We are looking for a crystal among 13 crystals of space group P4/mmm that contain oxygen whose minimum direct gap is 1.982 eV, to within 0.070 eV. Each candidate is calculated with PBE in VASP, one after the other.

Below are the values of formation energy for all candidates, as obtained in earlier calculations.

| candidate | formation energy (eV/atom) |
|---|---|
| NaZr2BiO6 | −2.4983 |
| Li2NbSbO6 | −1.9483 |
| TiSiPb2O6 | −2.0731 |
| SrSi2PbO6 | −2.2382 |
| KZr2BiO6 | −2.5425 |
| Ba3CdP2O | −1.2414 |
| RbLaZr2O6 | −3.1937 |
| RbZr2BiO6 | −2.5233 |
| Ce3HfO8 | −3.4312 |
| LiZr2SbO6 | −2.3499 |
| Ti2SnPbO6 | −2.2544 |
| CsYSn2O6 | −1.9402 |
| ZrGe2SnO6 | −1.5485 |

Among crystals of space group P4/mmm that contain oxygen, a higher formation energy has mostly gone together with a smaller minimum direct gap in earlier results. That trend helps decide which candidate to try next. Our first calculation was for RbLaZr2O6. Its minimum direct gap is 3.195 eV. The result is above the target, which points to a crystal with a higher formation energy. Next is Ti2SnPbO6 (−2.2544 eV/atom), giving 1.311 eV. A linear estimate from the two most recent results gives a formation energy of about −2.5889 eV/atom. The nearest remaining crystal is KZr2BiO6, with −2.5425 eV/atom, and it gives 2.584 eV. The last two results define a straight line that reaches the target at a formation energy of about −2.4063 eV/atom. Among those left, LiZr2SbO6 is closest (−2.3499 eV/atom), and its result is 2.022 eV. That matches the target of 1.982 eV within the tolerance, and the search ends after four runs.